Which of 11 crystals of three elements has a density of 2.8 g/cm³, within 0.1 g/cm³? The density is computed one candidate at a time with GFN1-xTB in tblite. The table gives the mean atomic mass, known beforehand for all candidates.

```
candidate  structure  mean atomic mass (u)
Al2GaP3        I-4m2                 36.10
Al2Ga3As5      I-4m2                 63.77
Si6GeSn5        P31m                 69.56
SiGe4Sn3          Cm                 84.34
Be2TeSe        P-4m2                 56.15
Al2Ga3As5       Imm2                 63.77
Si6GeSn           P1                 44.98
SiGe2Sn         P3m1                 73.01
Al3AsP2           Cc                 36.30
Si4Ge3C           Pm                 42.78
W4Se3S5           P1                 94.38
```

Earlier results for crystals of three elements show that a higher mean atomic mass mostly goes with a higher density, which guides the choice here. Starting with Al2Ga3As5 (I-4m2): 4.6 g/cm³. Since the value is too high, the next candidate is Si4Ge3C, whose mean atomic mass is lower (42.78 u). Result: 3.6 g/cm³. Above the target. A lower mean atomic mass is tried with Al2GaP3 (36.10 u), which gives 2.8 g/cm³. It matches 2.8 g/cm³, which ends the search after three runs.